The task is to find the pressure at which InCuO (P4_322) has a density of 6.36 g/cm³, to within 0.03 g/cm³. The density is calculated with r2SCAN in VASP. The available settings are 0, 1.5, 3, 4.5 and 6 GPa, and no other values can be run.

The search begins with a run at 6 GPa, which gives 6.50 g/cm³. The value so far is too high. Since pressure raises the density, the next setting to try is 3 GPa, which gives 6.25 g/cm³. A linear estimate based on the last two runs gives about 4.3 GPa. Running at the nearest setting, 4.5 GPa, yields 6.38 g/cm³. That result is close enough to 6.36 g/cm³, and the search stops after three runs.